This search looks for the pressure that brings the lattice parameter c of Ti2Cd2P3Cl3 (C2/m) to 6.5943 Å within 0.0040 Å. All runs use PET-OMat-S+D3(BJ) in UPET 0.3.1. The available settings were limited to 0, 1.5, 3, 4.5 and 6 GPa.

With the setting at 6 GPa, the first result is 6.5636 Å. With the value too low, the choice of the next setting follows from the fact that pressure usually shortens the lattice parameters. It is 3 GPa, with a result of 6.5775 Å.

From a linear estimate through the last two runs, the target lies near −0.6 GPa, so the next run is at 0 GPa, the closest setting available. It gives 6.6070 Å. A straight line through the last two runs reaches the target at about 1.3 GPa. The nearest available setting is 1.5 GPa, which gives 6.5864 Å. None of the settings meets the tolerance. The results for 0 GPa and 1.5 GPa, which are neighbours, lie on either side of 6.5943 Å. Closest is 1.5 GPa with 6.5864 Å, and linear interpolation between the two places the target near 0.9 GPa.